For TaPO5 (C2/c), runs with HSE06@PBE in GPAW search for the biaxial strain in the (100) plane that brings the minimum direct gap to 5.574 eV, within 0.006 eV. Prior to these calculations, r2SCAN was used to relax the structures. Runs are possible only at -3.6, -2.4, -1.2 and 0 %.

Starting at -3.6 % yields 5.684 eV. Too high: that was the outcome of the first run, made at the end of the available range. With the search now confined to one side, -2.4 % is tried next and gives 5.652 eV. A straight line through the last two runs reaches the target at about +0.5 %. The nearest available setting, 0 %, gives 5.573 eV. This falls within the tolerance, so the search for 5.574 eV ends with three runs.